Locating the pressure at which CsRbSr2I6 (P4/mmm) attains a given volume per atom

Using SevenNet with SevenNet-l3i5, we determine the pressure at which the volume per atom of CsRbSr2I6 (P4/mmm) comes to 44.3 Å³, allowing a tolerance of 0.5 Å³. Runs are limited to 0, 1, 2 and 4 GPa, and no intermediate settings are available.

A first calculation is made at 0 GPa and gives 53.7 Å³. Physically, pressure lowers the volume per atom. As the value so far is too high, the next run was made with 2 GPa, which yields 48.0 Å³. The last two results define a straight line that meets the target at about 3.3 GPa. At 4 GPa, the nearest setting available, the value is 44.6 Å³. This lies within the tolerance, and the search is complete after three runs in total.

All runs mentioned in this section appear in the table that follows, arranged in the order of their execution.

```
pressure (GPa),volume per atom (Å³)
0,53.7
2,48.0
4,44.6
```